The aim of this part is to find the number of layers at which the minimum direct gap of InSe (C2/m) reaches 1.976 eV, to within 0.030 eV, using PBE+D3(BJ) calculations in VASP. Only the settings 1, 2, 3 and 4 layers were available for the runs.

The first run, at 4 layers, gives 1.298 eV. A value below the target was obtained in the first run, which used a setting at one end of the range. The search is therefore continued on the one remaining side, with 3 layers. The result is 1.422 eV.

The previous step went the right way without getting far enough, and so the next run at 2 layers, further on, gives 1.630 eV. The last step went in the right direction but not far enough, so the next run was made further on at 1 layer, which gives 1.967 eV. As this falls within the allowed deviation from 1.976 eV, the search stopped here, having taken four runs in total.

The following table brings together each of these runs, listed in the order they were done.

| layers | minimum direct gap (eV) |
|---|---|
| 4 | 1.298 |
| 3 | 1.422 |
| 2 | 1.630 |
| 1 | 1.967 |